# Matching a wanted band gap within crystals that contain magnesium

The question is which of 10 crystals that contain magnesium has a band gap of 0.5 eV. A tolerance of 0.1 eV is allowed. Each candidate is calculated one at a time with PBEsol in GPAW.

Each candidate's mean nearest-neighbour distance was calculated before. The values are listed here.

| candidate | mean nearest-neighbour distance (Å) |
|---|---|
| MgZnSe2 (P6_3mc) | 2.47 |
| Mg2SeS (Pmmn) | 2.61 |
| K3Mg2CdF9 (P-3m1) | 2.18 |
| MgPbS2 (P3m1) | 2.54 |
| MgSn2SeS2 (I4/mmm) | 2.69 |
| MgGeSe3 (R3c) | 2.50 |
| Mg3ZnSiGeO8 (P3m1) | 1.81 |
| MgZnO2 (Pmm2) | 1.97 |
| Mg2Hg3Te5 (Imm2) | 2.80 |
| Mg2Hg4Te3S3 (P3m1) | 2.61 |

For crystals that contain magnesium, mean nearest-neighbour distances and band gaps mostly move in opposite directions in earlier results. So a larger mean nearest-neighbour distance points to a smaller band gap. The choice follows this rule. Mg3ZnSiGeO8 is calculated first. Its band gap is 3.3 eV. The value is too high. We choose MgZnSe2, whose mean nearest-neighbour distance is larger, at 2.47 Å. It returns 1.6 eV. Too high. The next candidate needs a larger mean nearest-neighbour distance. We take Mg2SeS, at 2.61 Å. The result is 1.9 eV. Mg2SeS did not behave as expected. Its value moved away from the target. The mean nearest-neighbour distance alone does not decide the result. We continue. Because the result lies above the target, the choice falls on a crystal with a larger mean nearest-neighbour distance, namely Mg2Hg3Te5 (2.80 Å). The calculated value is 0.4 eV. This crystal is the one we were looking for. The search ends.